This section determines the thickness of a film with (110) faces at which Cs2PtBr6 (Fm-3m) has an electron affinity of 4.828 eV, to within 0.030 eV, using PBEsol calculations in SIESTA 5.4.2. I could run the calculations only at the following settings: 3.8, 7.5, 11.3 and 15 Å.

A first run at 7.5 Å resulted in 4.580 eV. The value was too low. Since one run alone does not indicate the direction, a second run followed at 11.3 Å, giving 4.825 eV. The result meets the target of 4.828 eV within the tolerance, which ended the search after two runs.